Using VASP 6.6.1 with r2SCAN, the search determines the biaxial strain in its plane at which the film height of Tl2O (single layer) equals 3.00 Å, within a tolerance of 0.01 Å. Calculations are limited to a fixed set of settings, namely -3, -1.5, 0, +1.5 and +3 %.

At -1.5 %, the starting point, the result is 3.08 Å.

As the result is too high and the direction of change is not yet known, the workflow tries -3 % next and obtains 3.12 Å.

Drawing a straight line through the two most recent results puts the target near +1.5 %, so the next run uses the closest available setting, +1.5 %, and obtains 3.00 Å.

The value is close enough to the target, and the workflow ends the search at this point.